Among 10 crystals that contain sulfur, a crystal with a density of 2.9 g/cm³, within 0.1 g/cm³, was sought by calculating the density of one candidate after another with r2SCAN in the unnamed plane-wave code.

The candidates are listed below together with their known mean atomic masses.

```
candidate   structure  mean atomic mass (u)
V3GeS8           Immm                    40
Al2W2S7O         Imm2                    55
SiSnS          P4/nmm                    60
LuAgS2       I4_1/amd                    87
CaSnS2           Cmmm                    56
InCdSbS           R3m                    95
CdCu2SnS4       I-42m                    61
Be4SeS3         P-43m                    26
Hg2SeS           P3m1                   128
GaAg2BSeS3         P1                    59
```

Earlier results for crystals that contain sulfur show that those with a higher mean atomic mass mostly have a higher density, and this trend guided the choice.

Starting with CaSnS2, the calculation gives a density of 3.9 g/cm³. The value being too high, the search turns to V3GeS8, which has a lower mean atomic mass (40 u). Its calculated value is 3.6 g/cm³. The result lies above the target, and the search moves to a lower mean atomic mass. For Be4SeS3 (26 u) the calculation yields 2.9 g/cm³. Its result meets the target of 2.9 g/cm³ within the tolerance, which identifies it as the crystal sought.